**Setting the mean nearest-neighbour distance of Sc2TeSe2 (single layer) by biaxial strain in its plane**

This search determines the biaxial strain in its plane that brings the mean nearest-neighbour distance of Sc2TeSe2 (single layer) to 2.708 Å (tolerance 0.002 Å). Each run is a PBEsol calculation in GPAW 26.7.0. Runs are available only at 0, +1.2, +2.4 and +3.6 %.

At 0 %, the starting point, the result is 2.677 Å. Because stretching a crystal usually moves its atoms apart, a value that is too low calls for a move toward +2.4 %. That run gives 2.698 Å. The last two results, joined by a straight line, point to about +3.5 %. We run the nearest available setting, +3.6 %, and obtain 2.709 Å. The search is complete after three runs, since this value is within the tolerance.